The goal is to find, among 10 crystals that contain phosphorus, one with a maximum zone-centre phonon frequency without LO shift of 406 cm⁻¹ to within 20 cm⁻¹. We compute the maximum zone-centre phonon frequency without LO shift candidate by candidate, using PET-OMAD-S in UPET 0.3.1. From earlier calculations we already know the volume per atom of each candidate:

\begin{tabular}{lr}
\hline
candidate & volume per atom (Å³) \\
\hline
AlGa2P3 (P3m1) & 20.2 \\
In5As4P (R3m) & 27.7 \\
Nb6AlP (Pm-3) & 16.3 \\
Al2BP3 (P3m1) & 17.4 \\
Al3In3P2N4 (P3m1) & 16.0 \\
BaCaPI (Pmm2) & 44.4 \\
BaSrPd4P4 (C2/m) & 17.8 \\
Ca2Mg4Bi3P (P3m1) & 27.2 \\
Ga3InSb2P6 (P-4m2) & 23.8 \\
GaBSbP (R3m) & 18.9 \\
\hline
\end{tabular}

Earlier results for crystals that contain phosphorus show that those with a larger volume per atom mostly have a lower maximum zone-centre phonon frequency without LO shift, so we use that to choose.

Starting with In5As4P, we get a maximum zone-centre phonon frequency without LO shift of 310 cm⁻¹. The result lies below the target. The next candidate therefore has a smaller volume per atom, namely Ga3InSb2P6 at 23.8 Å³, and gives 369 cm⁻¹. A straight line through the last two results puts the target at a volume per atom of about 21.4 Å³. Of the candidates left, AlGa2P3 is nearest, at 20.2 Å³, and gives 432 cm⁻¹. So this is where the search ends up after three runs. From the results so far and the rule we used to steer it, the crystal we want should have a volume per atom between 20.2 Å³ and 23.8 Å³, with 406 cm⁻¹ as the goal. None of the candidates we haven't tried yet falls inside that range. The closest result was for AlGa2P3, at 432 cm⁻¹.